The search covers 10 crystals of three elements for a minimum direct gap of 2.453 eV, within 0.100 eV. Each candidate is run separately with revPBE+D3(BJ) in CP2K 2026.2.

Each candidate's volume per atom, taken from earlier calculations:

\begin{tabular}{lr}
\hline
candidate & volume per atom (Å³) \\
\hline
SrSeO4 (F-43m) & 18.10 \\
Sn2CO2 (I-4m2) & 14.59 \\
Ga2AsP (P-4m2) & 21.19 \\
RbAgO (P4/nmm) & 25.94 \\
Cd2TeSe (R3m) & 31.20 \\
TlAsI4 (Cmmm) & 41.38 \\
Mg5Cd2O7 (I4/mmm) & 10.85 \\
Mg5TeSe4 (I-4m2) & 27.14 \\
B3SbP2 (Imm2) & 12.98 \\
Zn3N2O8 (P2\_1/c) & 10.11 \\
\hline
\end{tabular}

Since a larger volume per atom has mostly meant a smaller minimum direct gap for crystals of three elements in earlier results, the next candidate is picked by its volume per atom.

The search starts with Zn3N2O8, which gives 3.342 eV. This is too high. The next candidate should have a larger volume per atom. Sn2CO2, at 14.59 Å³, gives 0.225 eV. A straight line through the two latest results reaches the target at a volume per atom of about 11.39 Å³. Next is Mg5Cd2O7, the closest left at 10.85 Å³, giving 2.478 eV. With this result the search has found its crystal, after three runs.